Using PBEsol in VASP, we calculate the work function of 9 films with (11-20) faces that contain oxygen one by one until one comes within 0.06 eV of 4.69 eV. From previous calculations, we already know the mean nearest-neighbour distance of every candidate. They are listed below.

| candidate | crystal structure | film | mean nearest-neighbour distance (Å) |
|---|---|---|---|
| Na2LiSbO4(11-20) | P-6m2 | 9.0 Å | 1.995 |
| Ce2SO2(11-20) | P-3m1 | 3.9 Å | 2.281 |
| LiMoO2(11-20) | R-3m | 8.3 Å | 2.006 |
| CoPtO2(11-20) | R-3m | 5.6 Å | 1.875 |
| HfTa2O6(11-20) | P-3m1 | 3.6 Å | 1.995 |
| V2CO(11-20) | R-3m | 7.3 Å | 1.965 |
| Ga2InCuO4(11-20) | P-6m2 | 7.5 Å | 1.923 |
| Ti2S2O(11-20) | P-6m2 | 8.4 Å | 2.156 |
| Ti2O(11-20) | CdI2 type | 4.4 Å | 1.969 |

In earlier results for films with (11-20) faces that contain oxygen, the crystals with a smaller work function were mostly the ones with a larger mean nearest-neighbour distance, so we use the mean nearest-neighbour distance to guide the search.

The first candidate, Ce2SO2(11-20), gives 2.17 eV. Too low, so the next candidate should have a smaller mean nearest-neighbour distance. We take Ga2InCuO4(11-20) (1.923 Å) and get 4.47 eV. A linear estimate based on the last two results lands at a mean nearest-neighbour distance of about 1.889 Å. The nearest remaining candidate, CoPtO2(11-20) (1.875 Å), gives 4.92 eV. The search ends here. From the numbers so far and the rule guiding the search, the crystal we want needs a mean nearest-neighbour distance somewhere between 1.875 Å and 1.923 Å. None of the candidates still untested falls in that range, so we are stopping. The best we saw was Ga2InCuO4(11-20), with 4.47 eV.